### Finding the wanted maximum zone-centre phonon frequency without LO shift among crystals of space group P3m1

You want to know which of 11 crystals of space group P3m1 comes to a maximum zone-centre phonon frequency without LO shift of 364 cm⁻¹, give or take 10 cm⁻¹. I work through them one at a time with r2SCAN in the unnamed code.

From earlier calculations, the candidates have the following values of bulk modulus.

```
candidate,bulk modulus (GPa)
GaAlSb2,54
Hg3TeS2,50
Zr2TaC2N,265
Mg2Cd2TeSe3,47
ZrNbN,212
AlCuIr2,237
Al3CoCu,136
GaAlAs2,74
In3AsP2,65
Hf2NbC2N,270
ZnHgTeSe,47
```

For crystals of space group P3m1, earlier results show the bulk modulus and the maximum zone-centre phonon frequency without LO shift mostly rising together. I use this to pick the next candidate. The first candidate is Hg3TeS2, with a maximum zone-centre phonon frequency without LO shift of 268 cm⁻¹. That is too low, so I take a crystal with a higher bulk modulus next: GaAlAs2, whose bulk modulus is 74 GPa. It gives 360 cm⁻¹. This meets the target 364 cm⁻¹ within the tolerance, and the search ends with this crystal.